Among 9 crystals that contain chlorine, one with a band gap of 1.89 eV, within 0.20 eV, is sought. Calculations use optB88-vdW in CP2K, for one candidate at a time. The geometries come from an earlier relaxation with PBE. For all candidates, the mean atomic mass is known in advance. It is given below.

| candidate | mean atomic mass (u) |
|---|---|
| ZrPtSb2Cl2 (P2/m) | 100 |
| SrClF (P4/nmm) | 47 |
| Ta2PN2Cl (Pc) | 76 |
| BaClF (P4/nmm) | 64 |
| ZrPtAs2Cl2 (P2/m) | 85 |
| CsAu2Cl3 (Cmcm) | 106 |
| BiSeCl (Pnma) | 108 |
| CaClF (P4/nmm) | 32 |
| Pd2NCl (P4_2) | 66 |

Earlier results for crystals that contain chlorine show that those with a higher mean atomic mass mostly have a smaller band gap. This guides the choice of candidate.

1. For BaClF, the first candidate, the band gap is 5.43 eV.
2. The result is too high. We turn to a higher mean atomic mass and choose CsAu2Cl3 (106 u). It yields 1.76 eV.

This is the crystal that was looked for. The search took two runs.